Target mean nearest-neighbour distance within a set of crystals that contain germanium

This report tracks a search among 16 crystals that contain germanium for a mean nearest-neighbour distance of 2.6647 Å within 0.0400 Å, using PBE in Quantum ESPRESSO 7.5, one candidate per run.

The candidates and their known mean atomic masses are listed below.

| candidate | mean atomic mass (u) |
|---|---|
| SiGe2Sn (C2/m) | 73.0 |
| SiGeSn2O8 (C2/m) | 38.8 |
| NiPdSiGe (Pmm2) | 66.5 |
| Si3Ge (P2/m) | 39.2 |
| Pt2Ge (Pnma) | 154.3 |
| Si3Ge5 (P-43m) | 55.9 |
| GeSn2Te2Se (P-3m1) | 107.4 |
| TaMoSi2Ge2 (Amm2) | 79.7 |
| SiGeCO6 (P2) | 23.2 |
| Y10Si3Ge3 (P-62m) | 74.5 |
| ZrGeO4 (Cmmm) | 38.0 |
| GePbBiP (R3m) | 129.9 |
| SiGe2Sn (R-3m) | 73.0 |
| SiGe2Sn (P-4m2) | 73.0 |
| Si7GeC8 (P3m1) | 22.8 |
| TiGeN2 (R-3m) | 37.1 |

The choice is guided by earlier results for crystals that contain germanium: there, a higher mean atomic mass mostly means a larger mean nearest-neighbour distance.

Starting with NiPdSiGe, we obtain a mean nearest-neighbour distance of 2.3894 Å. This is too low, so next is a crystal with a higher mean atomic mass: TaMoSi2Ge2, with 79.7 u. It gives 2.6910 Å. The target of 2.6647 Å is met, and the search ends with this crystal.